For MnFe2Ni3 (P4/mmm), the mean nearest-neighbour distance depends on the biaxial strain in the (001) plane. We look for the setting that gives 2.4572 Å, within 0.0020 Å, using PBEsol in VASP. Only a fixed set of settings can be run: -1, -0.5, 0, +0.5 and +1 %.

The search begins at 0 %, and this run gives 2.4452 Å. Here the result is too low. Since stretching a crystal usually moves its atoms apart, we can tell where to look rather than guess. The next run uses +1 %, and it yields 2.4682 Å. From the last two points, a straight line predicts the target at roughly +0.52 %. At +0.5 %, the nearest available setting, we get 2.4575 Å. This meets the target of 2.4572 Å within the tolerance. The search took three runs.